The question considered here is the biaxial strain in its plane at which Sn2CO2 (single layer) attains an ionisation energy of 7.06 eV, with a tolerance of 0.01 eV. Calculations with PBEsol, carried out in VASP 6.6.1, are used to answer it. Calculations are available only at 0, +1.5, +3 and +6 %.

Starting at 0 %, the calculation gives 7.18 eV. A value that is too high at the very edge of the range leaves only one direction open. Accordingly, +1.5 % is tried next, with a result of 7.13 eV.

On a linear estimate from the last two points, the target would be met at about +3.6 %. A run at +3 %, the nearest setting available, gives 7.06 eV. This is within the tolerance of the target, and the search ends here.